# Progress on finding a wanted ionisation energy among films with (001) faces

Among 9 films with (001) faces, we look for an ionisation energy of 7.27 eV within 0.10 eV, running HSE06@PBE calculations in GPAW for one candidate at a time. The crystal structures come from an earlier relaxation with PBEsol. Earlier calculations give the band gap for each candidate, as the table lists.

| candidate | crystal structure | film | band gap (eV) |
|---|---|---|---|
| ZrO2(001) | P2_1/c | 5.2 Å | 5.9 |
| PbSe(001) | rock salt | 9.1 Å | 1.1 |
| HfO2(001) | P2_1/c | 5.2 Å | 6.2 |
| Zr3Ge2O10(001) | – | 8 Å, Ge at the surface | 4.4 |
| Te3Se2O10(001) | – | 9 Å, Se at the surface | 3.8 |
| NbGaO4(001) | C2/m | 18.9 Å | 5.3 |
| Ta3In3Se4O8(001) | – | 8 Å, Se at the surface | 1.2 |
| RuP4(001) | P-1 | 18.6 Å | 1.1 |
| ZrS2(001) | P2_1/c | 9.3 Å | 2.1 |

Earlier results for films with (001) faces show that those with a larger band gap mostly have a higher ionisation energy, and this guides the choice. The first candidate is Ta3In3Se4O8(001), and its ionisation energy comes out at 6.31 eV. To bring the value up, we take ZrS2(001), a crystal with a larger band gap of 2.1 eV. The result is 5.86 eV. This time the rule of thumb fails: ZrS2(001) moves the result away from the target. We keep in mind that band gap is not all that counts and go on. To bring the value up, we take Te3Se2O10(001), a crystal with a larger band gap of 3.8 eV. The result is 7.20 eV. With this result the crystal matches 7.27 eV, and the search stops after three runs.